Out of 13 films that contain tungsten, which one comes to a surface energy of 1.793 J/m², within 0.090 J/m²? We check the candidates one after another with PET-OMat-S in UPET. We can start from earlier results, which give the following values of mean nearest-neighbour distance for the candidates.

| candidate | crystal structure | film | mean nearest-neighbour distance (Å) |
|---|---|---|---|
| IrWO5(010) | Amm2 | 9.8 Å | 1.9021 |
| TiW4(100) | C2/m | 12.9 Å | 2.6387 |
| FeW3(110) | Fm-3m | 8.7 Å | 2.5903 |
| Hf3WO8(100) | Cmmm | 6.8 Å | 1.9910 |
| WSiC2(11-20) | P3m1 | 7.8 Å | 1.8950 |
| Ta2W2CN3(11-20) | P3m1 | 4.4 Å | 2.0963 |
| VW2N3(010) | Amm2 | 8.5 Å | 2.0881 |
| Nb2W5(001) | C2/m | 10.5 Å | 2.6720 |
| WMoSi4(110) | Cmme | 7.8 Å | 2.4640 |
| Zr3Ru2WSi3(010) | Amm2 | 5.9 Å | 2.5668 |
| TiNi4W(100) | C2/m | 15.7 Å | 2.5316 |
| W2Si3Ge(010) | Amm2 | 9.1 Å | 2.5553 |
| WSiGe(010) | Pmmn | 8.0 Å | 2.5939 |

For films that contain tungsten, earlier results show that mean nearest-neighbour distance and surface energy tend to rise together: a larger mean nearest-neighbour distance mostly means a higher surface energy. We use this to pick the next candidate.

First up is Zr3Ru2WSi3(010), and its surface energy is 2.256 J/m².

The value lies above the target. A crystal with a smaller mean nearest-neighbour distance should help, so WMoSi4(110) (2.4640 Å) is next, giving 2.429 J/m².

WMoSi4(110) breaks the rule of thumb. Its result lies further from the target, which shows that the mean nearest-neighbour distance alone does not decide the outcome. Since the value is too high, we look for a smaller mean nearest-neighbour distance. Ta2W2CN3(11-20) has 2.0963 Å, and its result is 2.592 J/m².

Contrary to the rule of thumb, Ta2W2CN3(11-20) takes us further from the target. The mean nearest-neighbour distance is clearly not the whole story, but the search continues. The next candidate, WSiC2(11-20), has a smaller mean nearest-neighbour distance of 1.8950 Å, chosen because the last result was too high. Its result is 1.854 J/m².

That matches the target of 1.793 J/m², so this crystal is the one the search was after.